Goal: the biaxial strain in the (0001) plane at which the volume per atom of AlIn4P5 (R3m) reaches 23.549 Å³, within 0.050 Å³. Calculations with LDA in CP2K 2026.2 answer this. The available settings are limited to -3, -2, -1 and 0 %.

Starting at 0 % gives 23.872 Å³.

It is known that stretching a crystal usually gives it more volume. With the value too high, the next setting is -2 %, and it gives 23.211 Å³.

The last two runs, joined by a straight line, point to about -1.0 %. The nearest setting available is -1 %, which gives 23.540 Å³.

The result meets the target of 23.549 Å³ within tolerance, and the search is complete.

All runs described above, in the order made:

| strain (%) | volume per atom (Å³) |
|---|---|
| 0 | 23.872 |
| -2 | 23.211 |
| -1 | 23.540 |